We want to find the biaxial strain in the (100) plane at which MoP2 (Cmc2_1) has a maximum zone-centre phonon frequency without LO shift of 547.08 cm⁻¹, give or take 3.00 cm⁻¹. To do so, we run calculations with PBEsol in the unnamed plane-wave code. It helps to keep in mind that the calculations cover just -2, -1, 0, +1 and +2 %, and nothing beyond these settings.

At 0 %, the starting point, the result is 530.24 cm⁻¹.

The value is below the target, but from one run we cannot yet tell which way the setting should change. A second run at −1 % gives 545.26 cm⁻¹. The value now falls within the accepted range around the target, so the search is complete after two runs.